I searched 14 films with (110) faces for an ionisation energy of 4.38 eV, allowing 0.10 eV either way, calculating one candidate at a time with PBEsol in GPAW 26.7.0. I took the crystal structures as relaxed with PBE and did not relax them again.

Earlier calculations give the band gap for all candidates. I list them below.

```
candidate       crystal structure                     film  band gap (eV)
AgInTe2(110)                I-42d                    4.6 Å          1.505
Ba2S3(110)                 I4_1md                    6.5 Å          1.656
BaO(110)                rock salt                    6.0 Å          0.896
Na2HgO2(110)               I4/mmm                    9.8 Å          1.810
CdTe(110)                       –   9 Å, Te at the surface          1.323
CsRbPtCl6(110)              F-43m                   14.7 Å          1.798
ZnTe(110)             zinc blende                   17.5 Å          1.360
NbNO(110)                  I4_1md                    5.6 Å          1.850
ScAlN2(110)                P4/mmm                    8.7 Å          1.318
InCuTe2(110)                I-42d                    8.9 Å          0.684
GaP(110)                        –   12 Å, P at the surface          1.128
Ga3AsP2(110)                    –  12 Å, As at the surface          1.018
GaSb(110)             zinc blende                   11.0 Å          0.443
HfC(110)              zinc blende                    7.1 Å          0.328
```

For films with (110) faces, the earlier data suggest a pattern: the band gap and the ionisation energy mostly rise together. So when I needed a higher ionisation energy, I looked at candidates with a larger band gap.

1. The search began with CsRbPtCl6(110), which gave an ionisation energy of 6.78 eV.
2. Too high. I picked InCuTe2(110) next, with a smaller band gap of 0.684 eV, and obtained 4.78 eV.
3. Following a straight line through the last two results leads to a band gap of about 0.461 eV. I ran GaSb(110), the nearest remaining candidate at 0.443 eV, and obtained 4.44 eV.

With this result within the tolerance, the search is over after three runs, and this is the crystal I was after.